Using PBEsol in VASP, we look for the biaxial strain in the (0001) plane at which Li4PCl (R-3m) reaches a density of 1.484 g/cm³, allowing a deviation of 0.007 g/cm³. We cannot choose the setting freely, because runs are possible only at -4.5, -3, -1.5 and 0 %.

The first run, at −1.5 %, gives 1.505 g/cm³. Our current result is too high. We know from physics that stretching a crystal usually lowers its density. This points to 0 % as the next setting, and the calculation gives 1.469 g/cm³. The search therefore ends without a setting that reaches the target within the tolerance. The results for −1.5 % and 0 %, which sit next to each other in the range, bracket the target of 1.484 g/cm³, but both lie outside the tolerance. The best we can report is 0 %, with 1.469 g/cm³, and a linear interpolation places the target at roughly −0.6 %.